Films with (11-20) faces: a search by surface energy

We look for a crystal with a surface energy of 0.28 J/m², allowing 0.05 J/m². There are 12 candidates, all films with (11-20) faces. The calculations use PBE in VASP 6.6.1, one candidate at a time.

The table below gives the mean nearest-neighbour distance for each candidate. The values come from earlier calculations.

```
candidate          crystal structure    film  mean nearest-neighbour distance (Å)
InAuSn(11-20)                   P3m1   5.6 Å                                 2.81
MgZnO2(11-20)                  P-6m2   8.8 Å                                 1.99
GaAlP2(11-20)                    R3m   5.8 Å                                 2.36
ZnSiN2(11-20)                    R3m   6.1 Å                                 1.76
AlP(11-20)                  wurtzite  15.5 Å                                 2.36
TaN(11-20)                   WC type   5.9 Å                                 2.12
AlIn4As3P2(11-20)                R3m   4.2 Å                                 2.51
Al5SbAs3P(11-20)                 R3m   6.1 Å                                 2.46
AlGaO3(11-20)                    R-3   4.9 Å                                 1.85
Co2NiSi6(11-20)                P-3m1   7.6 Å                                 2.31
GaInAsN(11-20)                   R3m   7.4 Å                                 2.18
InAuSb2(11-20)                   R3m   9.0 Å                                 2.72
```

Earlier results for films with (11-20) faces show that a larger mean nearest-neighbour distance mostly goes with a lower surface energy. We use this to choose.

1. We begin with AlP(11-20) and get 0.81 J/m².
2. The value is too high. A larger mean nearest-neighbour distance should help, so we try AlIn4As3P2(11-20) (2.51 Å). It gives 0.39 J/m².
3. This is too high, so we need a larger mean nearest-neighbour distance. InAuSb2(11-20) has 2.72 Å. Its result is 0.31 J/m².

So this is the crystal we wanted. It meets 0.28 J/m².